**Searching films that contain oxygen for a target minimum direct gap**

Which of these 12 films that contain oxygen has a minimum direct gap of 0.92 eV, to within 0.10 eV? We find out by calculating candidates one after another with revPBE in SIESTA.

We already have the mean nearest-neighbour distance of every candidate from earlier calculations. The table sums it up.

```
candidate      crystal structure                    film  mean nearest-neighbour distance (Å)
HfGeO4(10-10)             P6_3mc                   5.2 Å                               1.8091
Nb2O5(100)                  C2/m                  12.9 Å                               1.8733
Ag2O(111)                      –   8 Å, O at the surface                               2.1146
HfO2(001)                 rutile                   8.1 Å                               2.0157
Ta2O5(010)                  Pmmn                   6.6 Å                               1.9432
In2O3(0001)                 R-3c                   4.9 Å                               2.0808
NaBiO2(001)                 C2/c                   7.2 Å                               2.2806
Ag6SO2(111)                    –   8 Å, S at the surface                               2.1680
Ag6SeO2(111)                   –  8 Å, Se at the surface                               2.1847
YTaO4(100)                 I-4m2                   8.0 Å                               1.9871
TiO2(010)                   Pnma                   3.7 Å                               1.8325
TiSnO4(010)                    –  10 Å, O at the surface                               1.9921
```

For films that contain oxygen, earlier results point to a trend: as the mean nearest-neighbour distance goes up, the minimum direct gap mostly goes down. So a larger mean nearest-neighbour distance suggests a smaller minimum direct gap, and we pick accordingly.

Starting with TiO2(010), we get a minimum direct gap of 3.35 eV.

That is too high, so we move to a crystal with a larger mean nearest-neighbour distance: Ag6SO2(111), at 2.1680 Å. It gives 0.94 eV.

That matches the target of 0.92 eV, and the search ends with this crystal.